Calculations in SIESTA with LDA give the electron affinity of one candidate at a time. The search covers 11 films that contain tellurium. The target is 4.641 eV, within 0.040 eV. Before these calculations, the crystal structures had been relaxed with another method, r2SCAN.

From earlier calculations, we already have the band gap for each candidate:

```
candidate,crystal structure,film,band gap (eV)
CdHg2Te3(11-20),P3m1,9.2 Å,1.0
Pb4TeSeS2(100),C2/m,7.0 Å,0.4
Mg2Zn2CdTe5(010),Imm2,4.4 Å,2.3
GeSnSb2Te5(010),Cm,6.2 Å,0.9
Ge4SnTe4Se(11-20),R3m,6.3 Å,0.7
Pb2TeS(11-20),R-3m,8.9 Å,1.1
MgHgTe2(11-20),R3m,6.9 Å,1.5
MgZn2Cd2Te5(11-20),R3m,6.7 Å,1.9
Zn2HgTe3(11-20),P3m1,6.6 Å,1.5
MgTe(001),rock salt,17.9 Å,0.5
ZnCdTe2(11-20),P3m1,13.3 Å,1.5
```

Earlier results for films that contain tellurium show a trend. Those with a larger band gap mostly have a smaller electron affinity. This guides the choice.

1. The search begins with Pb4TeSeS2(100). It gives 4.876 eV.
2. Too high. We move to a larger band gap and pick Ge4SnTe4Se(11-20) (0.7 eV). The result is 4.466 eV.
3. By a straight line through the last two points, the target needs a band gap near 0.6 eV. MgTe(001) is closest, at 0.5 eV, and gives 4.644 eV.

The result matches 4.641 eV within the tolerance. The search among the crystals stops here.